At which pressure does the lattice parameter c of Si3Ge3Sn2 (P3m1) reach 13.4955 Å, within 0.0200 Å? I answer this with rev-vdW-DF2 calculations in VASP. The settings I can compute are limited to 0, 2, 4 and 8 GPa.

The first run, at 8 GPa, gives 13.2277 Å.

My current result is too low, and pressure usually shortens the lattice parameters. I therefore chose 2 GPa and obtained 13.5088 Å.

That is within the tolerance, so the search ends here.